**Crystals that contain arsenic: locating a crystal with a prescribed volume per atom**

We searched 13 crystals that contain arsenic for a crystal whose volume per atom equals 12.967 Å³ to within 0.600 Å³, calculating one candidate at a time with SevenNet-l3i5 in SevenNet.

The following table gives the mean atomic mass of each candidate, which was available beforehand.

```
candidate      structure  mean atomic mass (u)
ZnGeAs2             Ama2                 71.96
Al2Ga3SbAs4          R3m                 68.46
Ga3AsN2           P6_3mc                 52.02
SnAsO3             Fm-3m                 48.33
SiSbAsO7            P6_3                 33.68
AlB2As3             P3m1                 45.56
MnCrAs2           Pmc2_1                 64.19
Sr2Ti2As2OF2      I4/mmm                 52.76
AlIn2As3            Imm2                 80.23
Co2AsP            Pmn2_1                 55.94
AlIn3AsP3            R3m                 67.41
Al3GaIn2As3N3         Cm                 53.92
In3AgAs2Se2        P-4m2                 95.01
```

For crystals that contain arsenic, previous results indicated that a higher mean atomic mass was mostly accompanied by a larger volume per atom. This trend was used to choose the next candidate. The first candidate was In3AgAs2Se2, for which the volume per atom came out as 29.340 Å³. The next candidate, Ga3AsN2, was chosen for its lower mean atomic mass of 52.02 u, because the previous value was too high. It gave 14.691 Å³. The straight line through the previous two results reached the target at a mean atomic mass of about 46.96 u. Among those left, SnAsO3 was nearest, at 48.33 u, and its result was 12.736 Å³. This matched the target of 12.967 Å³ within the tolerance, so this crystal was the one being looked for.